Using PBE in the unnamed plane-wave code, we go through 8 crystals of space group P4/mmm that contain carbon one at a time, looking for a shear modulus of 171.5 GPa within 2.0 GPa. Here is the volume per atom for each candidate, taken from earlier calculations.

\begin{tabular}{lr}
\hline
candidate & volume per atom (Å³) \\
\hline
TiTaC2 & 10.73 \\
TaWC2 & 10.84 \\
ZrHfC2 & 12.81 \\
Zr2CN & 12.58 \\
Hf2SiC & 15.90 \\
Hf2CN & 12.17 \\
TiWC2 & 10.24 \\
Ti2CN & 9.85 \\
\hline
\end{tabular}

Earlier results for crystals of space group P4/mmm that contain carbon show that those with a larger volume per atom mostly have a lower shear modulus. We use this to guide the choice.

Our first calculation, for Hf2CN, gives 192.2 GPa. Above the target, so we choose Zr2CN, whose volume per atom of 12.58 Å³ is larger, and obtain 173.9 GPa. A linear estimate from the last two results points to a volume per atom of roughly 12.63 Å³. The closest remaining candidate is ZrHfC2, at 12.81 Å³, which gives 171.0 GPa. Close enough to 171.5 GPa. This crystal is the one we were after.